## Crystals that contain titanium with a target density of states near the Fermi level: a computational search

Among 9 crystals that contain titanium, we seek one with a density of states near the Fermi level of 0.29 states/eV per atom within 0.03 states/eV per atom. The density of states near the Fermi level is calculated for one candidate at a time with PBE in Quantum ESPRESSO. The volume per atom of each candidate, known from earlier calculations, is listed below.

| candidate | structure | volume per atom (Å³) |
|---|---|---|
| Ti3Al2Cu | P2/m | 15.573 |
| TiPt2IrSi4 | Pm | 15.285 |
| YTiO3 | cubic perovskite | 11.733 |
| Ti2InS3 | P-3m1 | 19.460 |
| TiVCu2 | Pmm2 | 13.482 |
| TiNiWMo | F-43m | 14.771 |
| TiWCN | R3m | 10.153 |
| TiGa3N4 | Pm-3m | 9.949 |
| Ti6Si2B | P-62m | 14.696 |

Among crystals that contain titanium, previous calculations indicate that a larger volume per atom generally accompanies a higher density of states near the Fermi level, and the selection is made accordingly. For the first candidate, Ti3Al2Cu, the calculation yields 1.02 states/eV per atom. The result being too high, the search proceeds to TiGa3N4, whose volume per atom of 9.949 Å³ is smaller. It returns 0.28 states/eV per atom. Its result meets the target of 0.29 states/eV per atom, so this is the crystal that was looked for.